I want to find which of the 12 crystals of space group P6_3mc reaches a density of 5.4 g/cm³, within 0.2 g/cm³. To answer this I calculate one candidate at a time with SevenNet-l3i5 in SevenNet.

For each candidate I already have the mean atomic mass:

| candidate | mean atomic mass (u) |
|---|---|
| MgHgSe2 | 95.71 |
| TiSiC2 | 24.99 |
| Ge3Sn | 84.15 |
| CaCdGeP2 | 57.41 |
| NbSiC2 | 36.25 |
| LaAuPb | 181.03 |
| Hg2SeS | 128.05 |
| SiPbC2 | 64.83 |
| SnSiO4 | 35.13 |
| SiSn6O8 | 57.89 |
| VSiC2 | 25.76 |
| TaSiC2 | 58.26 |

Among crystals of space group P6_3mc, a higher mean atomic mass has mostly gone with a higher density in earlier results, so I chose the next candidate on that basis.

For SnSiO4, the first candidate, I get 2.6 g/cm³. That is too low, so the next candidate should have a higher mean atomic mass. I chose MgHgSe2, whose mean atomic mass is 95.71 u. It gives 5.5 g/cm³. This is the crystal I was looking for, so the search ends here.